The question is which of 10 crystals of space group P6_3mc reaches a minimum direct gap of 0.4 eV to within 0.1 eV. Candidates are calculated one after another with rev-vdW-DF2 in CP2K 2026.2.

Earlier calculations give the following values of mean nearest-neighbour distance for the candidates.

| candidate | mean nearest-neighbour distance (Å) |
|---|---|
| MoSeS | 2.47 |
| CdS | 2.57 |
| KSnP | 2.86 |
| SiC | 1.89 |
| WSeS | 2.46 |
| HfS2 | 2.54 |
| ZrS2 | 2.57 |
| KSnSb | 3.16 |
| PtS2 | 2.40 |
| KSnAs | 2.95 |

For crystals of space group P6_3mc, previous results show that the minimum direct gap is mostly smaller where the mean nearest-neighbour distance is larger. The next candidate is chosen with this in mind.

1. Candidate 1: ZrS2. Result: 1.5 eV.
2. Too high. Moving to a larger mean nearest-neighbour distance, the search takes KSnAs, whose mean nearest-neighbour distance is 2.95 Å, and obtains 0.4 eV.

The crystal sought has thus been found, and the search is complete.